Finding the thickness of a film with (110) faces that gives InP (zinc blende) the right electron affinity

This search looks for the thickness of a film with (110) faces that brings the electron affinity of InP (zinc blende) to 3.8 eV, to within 0.1 eV, using r2SCAN in the unnamed plane-wave code. Runs are available at 4.2, 8.4, 12.6 and 16.9 Å and at no other settings.

The search begins at 4.2 Å, where the result is 3.5 eV.

Since the opening run was already at an extreme setting and fell short, the search could only move in one direction from there. It turned next to 12.6 Å, which yields 4.0 eV.

With the target caught between 4.2 Å and 12.6 Å, a run at 8.4 Å is the natural next step. It yields 3.8 eV.

This settles the question: at 8.4 Å the value comes to 3.8 eV, within range of 3.8 eV, and it took three runs to get there.